This section asks what biaxial strain in the (001) plane brings the minimum direct gap of SiO2 (Ima2) to 5.54 eV. A tolerance of 0.02 eV applies, and the calculations use RPBE in GPAW. The geometries used here come from an earlier relaxation with PBEsol. Runs can be carried out at -1, 0, +1 and +2 %, and at no other setting.

The initial run is made at 0 % and gives 5.93 eV. The result lies above the target. A single run gives no direction, so the next run is at +2 %. This yields 5.55 eV. The target of 5.54 eV is thus met within the tolerance. The search ends after two runs.